The aim is to find the biaxial strain in the (100) plane at which the density of TiTa (P4/nmm) reaches 10.82 g/cm³, within 0.01 g/cm³. Calculations with SevenNet-l3i5 in SevenNet are used to answer this. Runs can be performed at -3, -1.5, 0, +1.5 and +3 %, and at no settings in between.

The search begins at 0 %, with a result of 10.73 g/cm³. At this point the result is too low. It is known that stretching a crystal usually lowers its density. This points the search toward -3 %, where the value is 10.82 g/cm³. Since this falls within the tolerance, the search is finished.